Search among 12 crystals that contain oxygen for a minimum direct gap of 4.7 eV, tolerance 0.1 eV. Method: PBEsol in GPAW, one candidate per run. Before these calculations, the structures were relaxed with PBE. For every candidate, the mean atomic mass is known in advance. It is given below.

```
candidate,mean atomic mass (u)
ScAl5WO12 (P1),29.25
YInSi2O7 (C2),33.81
Mg2TiGeO6 (R3),26.51
CsBiO2 (R-3m),93.47
HfSnPb2O6 (Pmm2),80.76
SrCaZr2O6 (P4/mmm),40.61
HfPbO3 (I4/m),86.74
Cs3As5O9 (P31m),53.96
ZrCdB2O6 (R-3),32.12
CaSO4 (Pmn2_1),22.69
Al2O3 (C2/m),20.39
SrTiAl2O6 (P4/mmm),28.54
```

The choice follows a trend seen in earlier results. For crystals that contain oxygen, those with a higher mean atomic mass mostly have a smaller minimum direct gap.

First candidate: HfPbO3. Its minimum direct gap is 2.3 eV.

Too low. Next is a crystal with a lower mean atomic mass: SrCaZr2O6, at 40.61 u. It gives 3.5 eV.

Below target. Next candidate: Al2O3, whose mean atomic mass is lower at 20.39 u. Result: 4.6 eV.

The target was 4.7 eV. This crystal meets it, so the search stops.